The question is which biaxial strain in the (100) plane gives Co3NiSi8 (C2/m) a volume per atom of 13.38 Å³, within a tolerance of 0.04 Å³. Each step is a calculation with PET-OMat-S, carried out in UPET. Because runs can only be performed at -1.5, 0, +1.5 and +3 %, the question comes down to choosing among these settings.

The search begins at 0 %, where the result is 12.85 Å³.

So far the result is too low. Physics offers a guide here: stretching a crystal usually gives it more volume. Following that hint, the next run uses +3 % and yields 13.38 Å³. The result sits close enough to the target to count as a hit, and the search finishes after two runs.